Films with (010) faces screened by ionisation energy

Aim: to find which of 11 films with (010) faces has an ionisation energy of 4.36 eV, within 0.10 eV. The ionisation energy is calculated with r2SCAN in the unnamed plane-wave code, one candidate at a time. Values of mean nearest-neighbour distance from earlier calculations are given for all candidates in the table below.

```
candidate         crystal structure                     film  mean nearest-neighbour distance (Å)
AlGa2AsP2(010)                    –  12 Å, As at the surface                                2.356
SnSiO4(010)                    Cmmm                   16.3 Å                                1.839
Ag2SnTe2Se(010)              Cmc2_1                   20.1 Å                                2.679
Al2Ga2AsP3(010)                  Cm                    3.9 Å                                2.298
Mg2CdSe3(010)                    Cc                   19.0 Å                                2.562
Na2In3AgS6(010)                C2/m                    5.7 Å                                2.564
Ag2GeTeS2(010)                 Imm2                   17.8 Å                                2.376
Y2Sc3In5N10(010)                  –    8 Å, Y at the surface                                2.215
LiCoF4(010)                  P2_1/c                    7.2 Å                                1.835
CuWO4(010)                     P2/c                    5.5 Å                                1.856
ZrO2(010)                    P2_1/c                    7.9 Å                                2.021
```

Earlier work on films with (010) faces shows that a larger mean nearest-neighbour distance is mostly found together with a lower ionisation energy, and this is used to direct the search.

1. The search starts with AlGa2AsP2(010), which gives 5.63 eV.
2. Too high. Moving to a larger mean nearest-neighbour distance, the search takes Na2In3AgS6(010), whose mean nearest-neighbour distance is 2.564 Å, and obtains 4.38 eV.

This is the crystal that was sought, and the search ends.